## On the biaxial strain in its plane needed for a given mean nearest-neighbour distance in W3MoTeS7 (single layer)

Calculations with r2SCAN in VASP are used to find at which biaxial strain in its plane the mean nearest-neighbour distance of W3MoTeS7 (single layer) comes to 2.4256 Å, within 0.0010 Å. Runs could be performed at -2.4, -1.2, 0, +1.2 and +2.4 % and at no other settings.

Starting at 0 %, the value obtained is 2.4295 Å. The value so far was too high. Since stretching a crystal usually moves its atoms apart, the next run moved to -2.4 %, which gave 2.4149 Å. The last two runs, joined by a straight line, point to about -0.6 %. The closest available setting, -1.2 %, gives 2.4222 Å. For the neighbouring settings -1.2 % and 0 %, the results fall on either side of 2.4256 Å and both lie outside the tolerance. -1.2 % is the closer, with 2.4222 Å. A straight line between the two results meets the target at about -0.6 %.